Among 14 crystals of space group Cm, the one with a Debye temperature of 700 K, within 20 K, was sought. The Debye temperature was calculated for one candidate at a time at the PET-MAD-S 1.6 level with UPET.

The mean nearest-neighbour distance of each candidate, as known from earlier calculations, is listed in the following table.

| candidate | mean nearest-neighbour distance (Å) |
|---|---|
| Tl3AsSeS2 | 2.61 |
| Al2In4As3N3 | 2.17 |
| Cd6TeSe4S | 2.64 |
| Cu2GeS3 | 2.24 |
| Al3Ga2InP6 | 2.37 |
| Ga4Te2SeS3 | 2.37 |
| Zn4CdSeS4 | 2.36 |
| Al2PN | 2.03 |
| Al3GaSb3As | 2.57 |
| Ca2Mg4AsN3 | 2.26 |
| Al5In2SbAsP5 | 2.42 |
| Ga5SbAs4 | 2.47 |
| AlGaIn4P6 | 2.47 |
| In5Ag4AuSn2 | 2.91 |

For crystals of space group Cm, earlier results indicate that the Debye temperature is mostly lower when the mean nearest-neighbour distance is larger. This relation was applied in selecting the candidates.

A value of 371 K was obtained for the first candidate, Al5In2SbAsP5.

A crystal with a smaller mean nearest-neighbour distance was required, since the result was too low. For Al2PN, with 2.03 Å, the calculation yielded 695 K.

With this value, the crystal sought was found, and no further candidates were examined.